The question: at which share of Zn replaced by Cd does the density of LiZnAs (half-Heusler) reach 5.30 g/cm³, within 0.03 g/cm³? We answer it with PBEsol calculations in VASP 6.6.1. Runs are possible only at 0, 25, 50, 75 and 100 %.

First run: 50 %. Result: 5.09 g/cm³. The value is too low. We do not yet know the direction, so we try 0 %. This gives 4.80 g/cm³.

The last two runs define a straight line. It meets the target at roughly 86 %. At 75 %, the nearest setting, we get 5.21 g/cm³. From the last two runs, a linear estimate gives about 91 %. The closest setting we can use is 100 %. This gives 5.31 g/cm³. The result lies within the tolerance, so the search is over.

Below are all the runs from above. They appear in the order in which they were made.

| share replaced (%) | density (g/cm³) |
|---|---|
| 50 | 5.09 |
| 0 | 4.80 |
| 75 | 5.21 |
| 100 | 5.31 |